Pressure and the band gap of Sc2Al3B3N8 (Pm): locating a target value

Exercise: at which pressure does the band gap of Sc2Al3B3N8 (Pm) reach 1.939 eV, within 0.005 eV? We answer this with calculations using LDA in SIESTA. Before these calculations, the structures had been relaxed with r2SCAN. Only the following settings can be computed: 0, 2, 4 and 8 GPa.

The first run is at 0 GPa. It gives 1.971 eV. Step 2. The value from the first run is too high. That run used an end setting, so all remaining settings lie on one side of it. We take 2 GPa next. The result is 1.950 eV. Right direction, not far enough. Next is 8 GPa, which gives 1.877 eV. The results at 2 GPa and 8 GPa lie on either side of the target. We try 4 GPa, which lies between them. The result is 1.926 eV. The answer is that no available setting works. The target 1.939 eV lies between the results of the neighbours 2 GPa and 4 GPa, and both are outside the tolerance. The closest is 2 GPa, giving 1.950 eV. A straight line through the two results reaches the target near 2.9 GPa.